Pressure and the volume per atom of TiTaNb2Ru4 (Amm2)

The task is to locate the pressure for which the volume per atom of TiTaNb2Ru4 (Amm2) equals 15.620 Å³, with a tolerance of 0.020 Å³. All runs use MACE-MPA-0 in MACE. Because the runs were restricted to 0, 2, 4 and 6 GPa, intermediate settings are not considered here.

The search begins at 0 GPa, where the result is 15.767 Å³. Given that pressure lowers the volume per atom, and that the present value is too high, the setting 2 GPa follows. Its result is 15.624 Å³. The result is close enough to the target value of 15.620 Å³, so the search ends after two runs.